Among 17 crystals with the cubic perovskite structure that contain oxygen, which one reaches an elastic constant C11 of 370.5 GPa within 5.0 GPa? The elastic constant C11 is calculated for a single candidate at a time, using PBE in VASP 6.6.1.

Earlier calculations provide the formation energy of every candidate. We collect them in the following table.

| candidate | formation energy (eV/atom) |
|---|---|
| InFeO3 | -1.0013 |
| YTiO3 | -2.9811 |
| TiGeO3 | -2.0036 |
| YAlO3 | -3.2048 |
| TiInO3 | -2.0744 |
| CaSiO3 | -2.7957 |
| MgSnO3 | -1.4800 |
| CaSnO3 | -2.0985 |
| MgTaO3 | -2.2449 |
| SrSnO3 | -2.1756 |
| PbTiO3 | -2.3012 |
| ScAlO3 | -2.8597 |
| GeSiO3 | -1.6901 |
| CaTaO3 | -2.7745 |
| CaHfO3 | -3.2636 |
| BaTaO3 | -2.8959 |
| TiBiO3 | -1.9798 |

For crystals with the cubic perovskite structure that contain oxygen, earlier results suggest that the elastic constant C11 is mostly lower where the formation energy is higher. We let this guide the search.

1. Our first choice is CaSnO3. Its elastic constant C11 is 291.4 GPa.
2. Since this falls short, the next candidate should have a lower formation energy. We take YAlO3, with -3.2048 eV/atom, and get 368.7 GPa.

This is the crystal we were looking for, and the search ends here.